To determine at which pressure the band gap of H4C9N2O (C2/m) comes to 1.556 eV (within 0.020 eV), we performed a series of r2SCAN+D4 calculations with the unnamed plane-wave code. Runs can be carried out only at 0, 2, 4 and 6 GPa, with no intermediate settings.

The search starts at 0 GPa with a result of 1.730 eV. With the first run placed at one end of the range of settings and its result too high, all remaining candidates lie on a single side. Among them, 4 GPa comes next, and it gives 1.416 eV. According to a linear estimate from the last two runs, the target is reached at about 2.2 GPa. At 2 GPa, the closest available setting, we find 1.545 eV. This value is within the tolerance, so the search ends after three runs.